Calculations with the unnamed code, using PBE, are performed candidate by candidate in order to find which of 9 crystals of space group P3m1 has an effective hole mass of 0.237 mₑ, within 0.020 mₑ.

The minimum direct gap of every candidate is already known from previous calculations. The values are as follows.

| candidate | minimum direct gap (eV) |
|---|---|
| YAlInN3 | 1.865 |
| AlGa3In2P6 | 0.666 |
| Mg6TeSe5 | 1.581 |
| MgZnCdTe3 | 0.973 |
| YAlGaN3 | 1.592 |
| Si4GeC5 | 2.851 |
| MgSn5O6 | 1.177 |
| CdPbS2 | 1.893 |
| ZnCdSe2 | 0.609 |

Among crystals of space group P3m1, a larger minimum direct gap has generally gone together with a larger effective hole mass in earlier results. The search makes use of this.

For YAlInN3, the first crystal calculated, the effective hole mass is 0.722 mₑ.

The value lies above the target, and MgSn5O6, whose minimum direct gap of 1.177 eV is smaller, is tried next. The result is 2.419 mₑ.

The result for MgSn5O6 has moved away from the target, contrary to the rule of thumb, so the minimum direct gap is evidently not all that matters. The search continues nonetheless. As the result exceeds the target, the next candidate should have a smaller minimum direct gap. ZnCdSe2, with 0.609 eV, yields 0.211 mₑ.

Of the candidates not yet calculated, AlGa3In2P6, with a minimum direct gap of 0.666 eV, lies nearest to the linear estimate of 0.616 eV. It gives 0.247 mₑ.

This is the crystal that was looked for, and no further candidates need be examined.